This section locates, by PBE+D3 calculations in CP2K 2026.2, the thickness of a film with (110) faces for which the electron affinity of NaLaO2 (I4_1/amd) equals 1.91 eV within 0.01 eV. The calculations start from structures previously relaxed with PBE. Calculations are available only at 5.1, 6.8, 8.5 and 10.2 Å.

The calculation at 10.2 Å, the starting point, gives 1.62 eV.

Starting from an extreme setting, the first run fell short of the target. With one side of the range excluded, 6.8 Å was chosen next and gave 1.70 eV.

The last step went the right way, yet not far enough. A further run at 5.1 Å gives 1.92 eV.

With 1.92 eV at 5.1 Å, the target is met after three runs.